Strain along [111] under uniaxial stress needed for a chosen volume per atom in Ni (fcc)

The volume per atom of Ni (fcc) should come to 10.61 Å³, within 0.01 Å³. I search over the strain along [111] under uniaxial stress, with vdW-DF-cx in SIESTA. I have no settings other than -1.5, -0.75, 0, +0.75 and +1.5 % to work with.

I begin with -1.5 % and get 10.44 Å³.

The value so far is too low. Since stretching a crystal usually gives it more volume, I moved to 0 %, which gave 10.54 Å³.

A straight line through the last two runs reaches the target at about +1.05 %. The nearest setting available is +0.75 %, which gives 10.58 Å³.

A linear estimate gives about +1.31 %. I take +1.5 %, the nearest setting, and get 10.62 Å³.

That is within the tolerance, so I stop here.